Task: among 10 crystals that contain arsenic, find one with a maximum zone-centre phonon frequency without LO shift of 443.02 cm⁻¹, within 20.00 cm⁻¹. Method: r2SCAN+D3(BJ). Program: the unnamed code. One candidate per run.

Known mean atomic mass of the candidates:

| candidate | mean atomic mass (u) |
|---|---|
| As4Te4SeS (P2/m) | 92.11 |
| GaBAsN (P-6m2) | 42.37 |
| As3PS6 (Pm) | 44.81 |
| Mg3As2 (Pn-3m) | 44.55 |
| As2TeH4C (P2_1/c) | 36.69 |
| MgAs2O6 (C2/m) | 30.02 |
| As3PSe6 (Pm) | 72.96 |
| Al4AsP3 (Cm) | 34.47 |
| SrBiAsO6 (P312) | 51.95 |
| AlGaInAs3 (Imm2) | 72.72 |

Earlier data on crystals that contain arsenic: mean atomic mass and maximum zone-centre phonon frequency without LO shift mostly move in opposite directions. So a higher mean atomic mass points to a lower maximum zone-centre phonon frequency without LO shift. This guides the selection.

The first candidate, MgAs2O6, gives 969.22 cm⁻¹. The last result is too high, so the search moves to a higher mean atomic mass. As3PS6 (44.81 u) gives 452.17 cm⁻¹. The result is within the tolerance. This crystal is the answer. The search took two runs.